Calculations with PBEsol in VASP 6.6.1 are used to search 8 films that contain molybdenum for a surface energy of 0.9 J/m², within 0.1 J/m². One candidate is calculated at a time. The candidates and their mean nearest-neighbour distance, as obtained in earlier calculations, are listed in the table below.

| candidate | crystal structure | film | mean nearest-neighbour distance (Å) |
|---|---|---|---|
| Fe2MoB4(001) | Immm | 18.8 Å | 1.93 |
| AgMo(010) | P2_1/m | 12.3 Å | 2.54 |
| W3Mo(010) | P2_1/m | 4.4 Å | 2.58 |
| FeMo(010) | Cmme | 4.2 Å | 2.41 |
| TaNbMo2(110) | Heusler | 6.8 Å | 2.73 |
| Ta2W3Mo(010) | Cmm2 | 9.1 Å | 2.70 |
| WMoO5(010) | Amm2 | 9.3 Å | 1.86 |
| Ti2VMoN2(100) | Imm2 | 8.0 Å | 1.97 |

The selection relies on a trend seen in earlier results for films that contain molybdenum: those with a larger mean nearest-neighbour distance mostly have a higher surface energy.

The first candidate is W3Mo(010), whose surface energy comes out as 3.3 J/m². With the result too high, a candidate with a smaller mean nearest-neighbour distance is selected, namely Fe2MoB4(001) at 1.93 Å. It yields 2.7 J/m². To lower the result, the next crystal has a smaller mean nearest-neighbour distance: WMoO5(010), at 1.86 Å. Its calculation gives 0.9 J/m². This is the crystal in question, and no further candidates are examined.